**A search among sheets that contain titanium for a prescribed work function**

The question addressed here is which of 17 sheets that contain titanium has a work function of 5.61 eV, within 0.04 eV. The work function is calculated with PBEsol in GPAW 26.7.0, one candidate at a time. The table below gives, for each candidate, the mean nearest-neighbour distance from earlier calculations.

| candidate | mean nearest-neighbour distance (Å) |
|---|---|
| Ti2Se3S | 2.4791 |
| ZrTiSe2S2 | 2.4846 |
| TiReS4 | 2.3731 |
| TiClO | 2.1306 |
| ZrTiPTe2 | 2.6351 |
| TiMoTe2Se2 | 2.5777 |
| ZrTi3Se4S4 | 2.4640 |
| TiVS4 | 2.3556 |
| TiPbPBr | 2.5352 |
| TiSnSe3S | 2.5278 |
| ZrHfTi2TeSe7 | 2.5869 |
| TiVSe2S2 | 2.3998 |
| Hf2TiSe6 | 2.5851 |
| Zr2TiVSe8 | 2.5522 |
| TiTeS | 2.5166 |
| Ti2SeS3 | 2.4178 |
| Zr2TiMoSe8 | 2.5741 |

In earlier results for sheets that contain titanium, the mean nearest-neighbour distance and the work function mostly move in opposite directions: a larger mean nearest-neighbour distance goes with a smaller work function. This is used to select candidates.

1. A first calculation for ZrTi3Se4S4 yields 5.45 eV.
2. With the value too low, Ti2SeS3 is chosen next for its smaller mean nearest-neighbour distance of 2.4178 Å. Its result is 5.61 eV.

The search is complete, since this crystal meets the target, 5.61 eV.